The search described here concerns the share of Rb replaced by Li at which the transverse speed of sound of RbI (rock salt) attains 1.54 km/s, allowing a deviation of 0.03 km/s. It relies on calculations with PET-OMAD-S, run in UPET. Calculations can be performed only at the following settings: 0, 25, 75 and 100 %.

At 100 %, the first run produces a value of 1.86 km/s. Because the initial run employed an extreme setting and its result exceeded the target, the search can continue in one direction only. The setting 75 % is taken next and yields 1.54 km/s. This value lies within the tolerance, and the search concludes.